To see where the volume per atom of TiNbN2 (P4/mmm) comes to 10.01 Å³ within 0.01 Å³, I varied the strain along [001] under uniaxial stress and calculated each case with PET-OMAD-S in UPET. Of all the settings, only -0.5, 0, +0.5 and +1 % are open to me for runs.

My first run, at 0 %, gave 9.97 Å³.

The value so far was too low. Since stretching a crystal usually gives it more volume, I knew which side to go to, and the next run at +0.5 % gave 10.01 Å³. That falls within the tolerance, so I did not need further runs. It took two runs in all.